## Matching a target effective hole mass within crystals that contain calcium

Using PBEsol in GPAW, I calculate the effective hole mass of one candidate at a time, looking among 12 crystals that contain calcium for a value of 0.76 mₑ within 0.04 mₑ.

The table below lists the minimum direct gap of every candidate, taken from earlier calculations.

| candidate | structure | minimum direct gap (eV) |
|---|---|---|
| SrCaMg4Bi4 | P2/m | 0.557 |
| Ca2HfSnO6 | Fm-3m | 3.673 |
| CaZrAl2O6 | P4/mmm | 2.403 |
| Ca2MgS3 | P-3m1 | 3.222 |
| CaZnHgS3 | P3m1 | 0.781 |
| Ca2TaBiO6 | Fm-3m | 1.718 |
| CaCu2Se2 | P-3m1 | 0.662 |
| CaSeO4 | I4_1/a | 3.520 |
| CaZn2P2 | P-3m1 | 1.022 |
| Ca6TiO8 | Fm-3m | 3.526 |
| Ca3ZrTi2O9 | P-3m1 | 2.441 |
| RbCaI3 | Pnma | 3.373 |

Among crystals that contain calcium, a larger minimum direct gap has mostly gone with a larger effective hole mass in earlier results. This guides which candidate I try next.

1. I start with SrCaMg4Bi4, which gives 0.10 mₑ.
2. The result is below the target. Next is CaZn2P2, whose minimum direct gap is larger at 1.022 eV. It gives 0.22 mₑ.
3. Fitting a straight line to the last two results gives a minimum direct gap of about 3.114 eV. The nearest candidate left is Ca2MgS3, at 3.222 eV, which gives 0.50 mₑ.
4. Since the value falls short, I move to a larger minimum direct gap and choose RbCaI3 (3.373 eV). The result is 0.74 mₑ.

That puts it within the tolerance of the target, so this is the crystal sought, found after four runs.